Among 14 crystals of space group I-4, I looked for one with a refractive index of 1.66 within 0.04, calculating the refractive index with PBEsol in VASP 6.6.1 for one candidate at a time.

Earlier calculations provide the band gap for each of the candidates. These values are collected in the table below.

```
candidate  band gap (eV)
LiSnBO4              2.8
BNO4                 6.4
LiZnPS4              2.6
YV2GaO8              1.8
Si4PbC5              1.8
ZrTiGe2O8            2.7
BaMo2PbO8            3.1
VBO4                 2.9
ZnAl2Se4             2.2
ZnAlGaSe4            1.9
GaPO4                4.8
Na2SbPN4             2.3
LiAlGeO4             4.0
Ga2CdSe4             1.4
```

For crystals of space group I-4, previous results indicate that the refractive index is mostly lower when the band gap is larger. This guided my selection.

My first calculation was for BaMo2PbO8, giving 2.12.

The result lies above the target, which calls for a larger band gap. I took LiAlGeO4, at 4.0 eV, and its calculation gave 1.69.

The crystal thus meets the criterion, and the search was complete after two runs.